At what biaxial strain in the (10-10) plane is the volume per atom of Fe2Ni (CdI2 type) equal to 11.571 Å³, within 0.010 Å³? PET-OMat-S calculations in UPET give the answer. The search is limited to -0.75, 0, +0.75 and +1.5 %, as runs at other settings are not possible.

The search starts at 0 %, with a result of 11.390 Å³.

The value so far is too low. Since stretching a crystal usually gives it more volume, the next setting is +1.5 %. It gives 11.576 Å³.

This meets the target of 11.571 Å³ within the tolerance, and the search ends after two runs.

An interpolation between the runs gives about +1.460 % for exactly 11.571 Å³.